The question was what biaxial strain in the (0001) plane brings the mean nearest-neighbour distance of TaSiC2 (P3m1) to 1.973 Å, give or take 0.001 Å. I searched for the answer with PBE in VASP. Any run I do has to be at one of -1, -0.5, 0, +0.5 and +1 %, as no other settings are possible.

My first run, at -1 %, gave 1.964 Å. The value so far was too low. Since stretching a crystal usually moves its atoms apart, I knew which side to go to, and the next run at -0.5 % gave 1.967 Å. The last two runs, joined by a straight line, point to about +0.50 %. I went with +0.5 %, the closest I could do, which gave 1.971 Å. A linear estimate from the two latest runs gives about +1.00 %. The nearest available setting is +1 %, and there the result was 1.973 Å. With 1.973 Å at +1 %, the target of 1.973 Å is met. Altogether that was four runs.